The question addressed here is what biaxial strain in the (001) plane gives Si4GeSn2C (Cm) a mean nearest-neighbour distance of 2.2023 Å, to within 0.0010 Å. Each step is a calculation with PBEsol, carried out in VASP. The available settings are limited to -0.75, 0, +0.75 and +1.5 %.

At 0 %, the starting point, the result is 2.2001 Å. It is known that stretching a crystal usually moves its atoms apart. As the value at this point was too low, +0.75 % was chosen next and returned 2.2060 Å. The search ends without a match. The target of 2.2023 Å lies between the results for 0 % and +0.75 %, which are neighbours among the available settings, yet both are outside the tolerance. 0 % comes closest with 2.2001 Å. Interpolating linearly gives roughly +0.28 %.